Our target is a minimum direct gap of 3.106 eV, with a tolerance of 0.200 eV, somewhere among 12 crystals of three elements. We calculate the candidates one by one with r2SCAN in VASP. The geometries used here come from an earlier relaxation with LDA. For every candidate, the mean atomic mass is known beforehand and given below.

```
candidate  structure  mean atomic mass (u)
LiBSe2          P3m1                    44
ZrSiO4          Pmmn                    31
Si5PbN8           Pm                    33
LiSi2N3       Cmc2_1                    18
Sc2SeO2        I-4m2                    40
WSb2O6          Aea2                    58
ZrSiO4          Amm2                    31
ZrHfO4        I4_1/a                    56
ZnCdTe2          R3m                   108
Ga2AsP          P3m1                    61
BiSeI           Pnma                   138
AgTcO4        I4_1/a                    45
```

The search is guided by a trend seen in earlier results for crystals of three elements. Those with a higher mean atomic mass mostly have a smaller minimum direct gap.

1. Our first calculation, for Sc2SeO2, gives a minimum direct gap of 1.294 eV.
2. The result is below the target. We move to a crystal with a lower mean atomic mass, LiSi2N3 at 18 u, and obtain 6.308 eV.
3. Since the value is too high, we pick ZrSiO4 (Pmmn), whose mean atomic mass is higher at 31 u. The calculation gives 3.230 eV.

That settles it after three runs: this crystal is the one we were looking for.